The task is to find the share of Ge replaced by Si at which Pt2Ge (P-62m) has a volume per atom of 14.90 Å³, within 0.05 Å³, using r2SCAN in VASP. The choice is limited to 0, 33.3, 66.7 and 100 %, since runs are possible only there.

The search starts at 0 %, which gives 15.52 Å³. At the first setting, which lies at one end of those available, the value is too high. It follows that the next candidate is 33.3 %. This run gives 15.25 Å³.

Through the last two results, a straight line meets the target at about 76 %, so the next run is at 66.7 %. It gives 14.87 Å³. The search therefore ends, since the result is within the tolerance.